**Picking out one of the crystals that contain lithium by its minimum direct gap**

Using VASP with LDA, I went through 12 crystals that contain lithium one at a time to find one with a minimum direct gap of 2.73 eV, within 0.20 eV. These runs start from structures that r2SCAN had already relaxed.

For reference, the mean atomic mass of each candidate, known beforehand:

```
candidate             mean atomic mass (u)
LiGaSe2 (I-42d)                      58.65
Li2CN2 (I4/mmm)                      10.78
LiNbO3 (R-3)                         29.57
NaLiY2Te4 (Cm)                       89.77
LiBiO3 (R-3)                         52.78
LiYS2 (I-42d)                        39.99
LiAgCl2 (R-3m)                       46.43
Li3PO4 (Pnma)                        14.47
LiGaMo2O8 (P-1)                      33.05
LiGaSeS (I2_12_12_1)                 46.92
KLiSn4Br10 (I422)                    82.49
Li2GeF6 (P321)                       22.28
```

Guide for the choice: in earlier results for crystals that contain lithium, those with a higher mean atomic mass mostly have a smaller minimum direct gap.

1. LiGaMo2O8 goes first and comes out at 3.56 eV.
2. That's too high, so next is a crystal with a higher mean atomic mass: LiAgCl2, at 46.43 u. It gives 2.69 eV.

That matches the target of 2.73 eV, and the search is done after two runs.